### Tuning the density of In2SbAs (P-4m2) by biaxial strain in the (001) plane

At which biaxial strain in the (001) plane does the density of In2SbAs (P-4m2) equal 5.275 g/cm³, within 0.007 g/cm³? The question is answered by PBE calculations in VASP 6.6.1. Results may be obtained at 0, +1, +2 and +3 %, but not at intermediate or other settings.

A first calculation at 0 % gives a value of 5.361 g/cm³.

At this stage the result was too high. It is known that stretching a crystal usually lowers its density. Accordingly, the search moved to +1 %, where the calculated value was 5.317 g/cm³.

A linear estimate from the last two runs places the target near +2.0 %. The closest available setting is +2 %, which gives 5.270 g/cm³.

This satisfies the tolerance. In total the search comprised three runs.